We look for the biaxial strain in the (001) plane that brings the volume per atom of VC (rock salt) to 8.85 Å³, within 0.02 Å³, calculating each setting with PBEsol in VASP 6.6.1. The settings available for the runs are -1.6, -0.8, 0, +0.8 and +1.6 %, and no others.

The first run, at 0 %, gives 8.74 Å³.

The current value is too low. From physics, stretching a crystal usually gives it more volume. That points us to +0.8 %, and the run gives 8.85 Å³.

That result is close enough to the target of 8.85 Å³, and we stop after two runs.